A sequence of runs with PBE in VASP 6.6.1 is carried out to identify the biaxial strain in the (001) plane at which the product of resistivity and mean free path of AlNi (CsCl type) equals 7.397 ×10⁻¹⁶ Ω m² within 0.005 ×10⁻¹⁶ Ω m². The settings considered here are restricted to 0, +0.75, +1.5 and +2.25 %.

At 0 %, a value of 7.363 ×10⁻¹⁶ Ω m² is obtained. The first calculation used the setting at one end of the range and gave a value below the target. The search was accordingly restricted to the remaining side, where +1.5 % yielded 7.418 ×10⁻¹⁶ Ω m². A straight line through the last two runs reaches the target at about +0.93 %. The nearest available setting, +0.75 %, gives 7.397 ×10⁻¹⁶ Ω m². The target is thus reached within the tolerance, and the search was completed after three runs.

The following table gathers every run reported here, in order of execution.

| strain (%) | resistivity × mean free path (×10⁻¹⁶ Ω m²) |
|---|---|
| 0 | 7.363 |
| 1.5 | 7.418 |
| 0.75 | 7.397 |